The aim is the biaxial strain in the (111) plane that brings the band gap of CdF2 (fluorite) to 2.85 eV within 0.01 eV. The calculations use PBE in VASP. Calculations are available only at -2, -1, 0, +1 and +2 %.

Starting at 0 %, we obtain 2.87 eV. A single run leaves the direction open, and the value is above the target. We therefore calculate at -2 % as well and obtain 2.91 eV. Drawing a straight line through the last two results gives about +1.0 % for the target. At +1 %, the nearest setting available, the result is 2.85 eV. With this, the search for 2.85 eV is complete after three runs.